Using PBE in the unnamed plane-wave code, we look for the biaxial strain in the (10-10) plane that brings the band gap of SiGe (R-3m) to 0.397 eV, within 0.020 eV. Any answer must be taken from the settings that can actually be run, which are 0, +1, +2 and +3 %.

At +1 %, the first value obtained is 0.275 eV. That falls short of the target. To find out which way to go, we add a run at +2 %, and it gives 0.148 eV. Drawing a straight line through the last two results puts the target at roughly 0.0 %. We therefore run at 0 %, the closest setting available, and get 0.384 eV. The result lies within the tolerance, which ends the search after three runs.